Finding the strain along [100] under uniaxial stress at which HfSn3O8 (Pm) has the desired volume per atom

For HfSn3O8 (Pm), the strain along [100] under uniaxial stress is sought at which the volume per atom equals 19.00 Å³ to within 0.03 Å³. The calculations use PBE in the unnamed code. Runs can be carried out at the following settings only: -1.6, -0.8, 0, +0.8 and +1.6 %.

The first run, at −0.8 %, gives 18.63 Å³. It is known that stretching a crystal usually gives it more volume. With the current value too low, this points to 0 % as the next setting, which gives 18.77 Å³. By a linear estimate from the last two runs, the target lies near +1.31 %. The closest available setting, +1.6 %, gives 19.05 Å³. The target is bracketed by 0 % and +1.6 %. A run at +0.8 %, which lies between them, gives 18.91 Å³. Neither +0.8 % nor +1.6 % gives a result within the tolerance, although the target of 19.00 Å³ lies between them and no setting exists between the two. Of these, +1.6 % is closer, with 19.05 Å³. By a straight line between the two results, the target would be reached at about +1.31 %.

The following table gives every run described so far, in order of execution.

| strain (%) | volume per atom (Å³) |
|---|---|
| −0.8 | 18.63 |
| 0 | 18.77 |
| 1.6 | 19.05 |
| 0.8 | 18.91 |